Among 10 crystals of three elements, we looked for a volume per atom of 11.5 Å³, within 0.5 Å³. The volume per atom was computed with r2SCAN+rVV10 in VASP for one candidate at a time.

The known mean atomic mass of every candidate is listed below.

```
candidate,structure,mean atomic mass (u)
MgHfSb2,R-3m,112
HfTeSe,P6_3mc,128
GaAlSb2,P3m1,85
Cd2SeS,Amm2,84
In2BrN,P-6m2,81
HgAs2O6,P-31m,50
W2Se3S,Pmn2_1,106
Mo3As2P,P-62c,78
PtSeS,P6_3mc,102
PdMoS4,Imma,55
```

For crystals of three elements, earlier results show that the volume per atom is mostly larger where the mean atomic mass is higher. The search made use of this.

We began with In2BrN, which gives 25.9 Å³. To lower the result, we chose HgAs2O6, whose mean atomic mass is lower (50 u). This gives 11.4 Å³. Its value matches 11.5 Å³ within the tolerance, so this crystal is the one we looked for.